Finding the biaxial strain in its plane that gives InS (single layer) a chosen band gap

The question is which biaxial strain in its plane gives InS (single layer) a band gap of 1.715 eV, with a tolerance of 0.020 eV. Runs with PBE+D3 in SIESTA 5.4.2 settle it. Our calculations admit no settings other than 0, +0.8, +1.6 and +2.4 %.

The first run, at 0 %, gives 1.860 eV. An extreme setting starts the search, and its result exceeds the target. This leaves candidates on one side only. Among them, +1.6 % comes next and gives 1.576 eV. A straight line through the last two runs reaches the target at about +0.82 %. The nearest available setting is +0.8 %, and it gives 1.717 eV. The value falls within the tolerance, which concludes the search.

The table below collects the runs just described and keeps the order in which they were carried out.

| strain (%) | band gap (eV) |
|---|---|
| 0 | 1.860 |
| 1.6 | 1.576 |
| 0.8 | 1.717 |